## Finding the thickness of a film with (100) faces that gives YClO (P4/nmm) the wanted electron affinity

To find out at which thickness of a film with (100) faces the electron affinity of YClO (P4/nmm) equals 1.81 eV within 0.01 eV, a series of r2SCAN runs was made in VASP. Keep in mind that results exist only at 3.9, 5.8, 7.7 and 9.7 Å.

At 9.7 Å, the first result is 1.28 eV. At the end of the range, the first run gave a value that is too low. That leaves settings on one side only. Next is 7.7 Å, which gives 1.81 eV. This lands within the tolerance around the target of 1.81 eV, so no further runs are needed.